# Biaxial strain in the (001) plane needed for a chosen in-plane stress in AlInCu2O4 (C2/m)

For AlInCu2O4 (C2/m), I need the biaxial strain in the (001) plane that brings the in-plane stress to −1.2 GPa, within 0.3 GPa. The runs use SevenNet-0 in SevenNet. Runs are possible at -1, -0.5, +0.5 and +1 % only.

At −1 % the result is −2.6 GPa.

The value so far is too low. Since more stretching needs more tensile stress, I moved to −0.5 %, which gave −1.3 GPa. This is close enough to −1.2 GPa. The search ends after two runs.